At what biaxial strain in the (0001) plane does In6SbAs2P3 (P3m1) reach a density of 4.98 g/cm³, to within 0.01 g/cm³? Calculations with PW91 in SIESTA 5.4.2 answer this. The runs are restricted to -1.5, -1, -0.5 and 0 %. No other settings can be used.

The search begins with a run at 0 %, giving 4.94 g/cm³.

As stretching a crystal usually lowers its density, and the result so far is too low, −0.5 % is tried next. It yields 4.98 g/cm³.

This is within tolerance. The answer is −0.5 %, where the value is 4.98 g/cm³, found after two runs.